### Locating the biaxial strain in the (100) plane at which NbRuO4 (Cmmm) attains a prescribed density of states near the Fermi level

For NbRuO4 (Cmmm), the aim is to find the biaxial strain in the (100) plane at which the density of states near the Fermi level comes to 0.688 states/eV per atom within 0.006 states/eV per atom. Calculations with PBE, carried out in VASP 6.6.1, settle the matter. At our disposal are runs at the settings 0, +0.8, +1.6 and +2.4 % and at no others, and it is within this set that the answer has to be found.

Starting at 0 %, one obtains 0.569 states/eV per atom. Since the first run used a boundary setting and fell short of the target, there was no choice about the direction in which to proceed. The following run, with +1.6 %, gave 0.663 states/eV per atom. On a linear estimate based on the last two runs the target lies at roughly +2.03 %. Of the settings available, +2.4 % comes closest, and there the result is 0.692 states/eV per atom. This meets the target 0.688 states/eV per atom within the tolerance, which concludes the search after three runs.